The question is which of 11 crystals of four elements reaches a minimum direct gap of 1.866 eV within 0.100 eV. Each candidate gets its own revPBE+D3(BJ) calculation in VASP. The geometries come from an earlier relaxation with PBE.

For each candidate the table gives the known mean atomic mass.

```
candidate           mean atomic mass (u)
MgZnSeS (P3m1)                     50.18
Cs2TlBiBr6 (Fm-3m)                115.86
MgCdSeS (R3m)                      61.94
GaIn4As2P3 (I-4m2)                 77.18
AlGaCu2O4 (P-3m1)                  35.97
KBa4Sb3O (I4/mcm)                 107.74
KBa4P3O (I4/mcm)                   77.48
In2Cd3GeO8 (Cm)                    54.82
KBa4Bi3O (I4/mcm)                 136.82
NaLiAl2O4 (Pc)                     18.49
Al2GaBN4 (Pm)                      23.82
```

For crystals of four elements, earlier results suggest that the minimum direct gap is mostly smaller when the mean atomic mass is higher. I pick the next candidate with this in mind.

1. For Al2GaBN4, the first candidate, I get 3.213 eV.
2. Too high, so I move to a higher mean atomic mass and pick MgCdSeS (61.94 u). The result is 1.753 eV.
3. Drawing a straight line through the two most recent results, the target corresponds to a mean atomic mass of roughly 58.99 u. Of the candidates left, In2Cd3GeO8 (54.82 u) is nearest, and its result is 0.562 eV.
4. The result for In2Cd3GeO8 moved away from the target, against the rule of thumb, so the mean atomic mass is not all that counts. I continue the search. To bring the value up I go to a lower mean atomic mass: AlGaCu2O4 at 35.97 u gives 1.989 eV.
5. Going by a straight line through the last two results, the target lies near a mean atomic mass of 37.59 u. The closest remaining candidate is MgZnSeS, at 50.18 u, which gives 1.778 eV.

That matches the target of 1.866 eV, so the search ends here after five runs.